## Effective electron mass as a selection criterion for crystals of four elements

From a set of 13 crystals of four elements, a crystal with an effective electron mass of 1.3 mₑ is sought, with a tolerance of 0.1 mₑ. The effective electron mass is computed for one candidate at a time using PBEsol in VASP. The minimum direct gap of each candidate is known from earlier calculations and is listed below.

| candidate | structure | minimum direct gap (eV) |
|---|---|---|
| MgZnCd2S4 | R3m | 1.51 |
| Mg2HgTe2Se | I-4m2 | 0.74 |
| Zr2HfGeO8 | Amm2 | 2.54 |
| Mg2HfTiO6 | Pmm2 | 2.90 |
| Cd4TeSe2S | Pmm2 | 0.41 |
| BaAuSF | P4/nmm | 0.51 |
| Li2Mg2PN | R3m | 0.62 |
| Cd2SiSnP4 | I-4 | 1.16 |
| Be3CdSe2S2 | R3m | 1.17 |
| CsLiSnN2 | P-4m2 | 0.79 |
| LiBePS4 | I-4 | 2.89 |
| Cs2SnPbBr6 | P4/m | 0.96 |
| SrLi4Se2Br2 | P4/mmm | 2.56 |

Earlier results for crystals of four elements show that those with a larger minimum direct gap mostly have a larger effective electron mass. This relation is used to guide the choice of candidates.

The first candidate is BaAuSF, whose effective electron mass comes out as 0.3 mₑ. Being below the target, this result points to a crystal with a larger minimum direct gap. LiBePS4, whose minimum direct gap is 2.89 eV, gives 1.3 mₑ. This is the crystal that was sought, and the search concludes here.